### Target minimum direct gap in crystals that contain copper

The minimum direct gap of 11 crystals that contain copper is calculated one by one with LAK (VASP 6.6.1) until one reaches 0.619 eV within 0.070 eV. Input structures: relaxed with PBE.

Mean atomic mass is available for every candidate:

| candidate | structure | mean atomic mass (u) |
|---|---|---|
| AlGaCu2Se4 | I-4 | 67.5 |
| Cu4SnAs10 | R3m | 74.8 |
| CuBF4 | Cmcm | 25.1 |
| RbLiCu2Te2 | P-3m1 | 79.1 |
| Cu2O | Pn-3m | 47.7 |
| ScInCu2O4 | P-3m1 | 43.9 |
| CuAgS | Cmcm | 67.8 |
| Cu3TeS3Cl | R3m | 56.2 |
| Al2CuAuO4 | P-6m2 | 47.3 |
| Cu4SiCO6 | C2 | 32.5 |
| ZrCuAgS3 | Cmcm | 59.8 |

The choice of candidates relies on earlier results for crystals that contain copper, in which a higher mean atomic mass has mostly come with a smaller minimum direct gap.

Start with CuBF4: 2.376 eV. Above target, so higher mean atomic mass next: CuAgS, mean atomic mass 67.8 u, gives 0.575 eV. This crystal fits. No further candidates checked.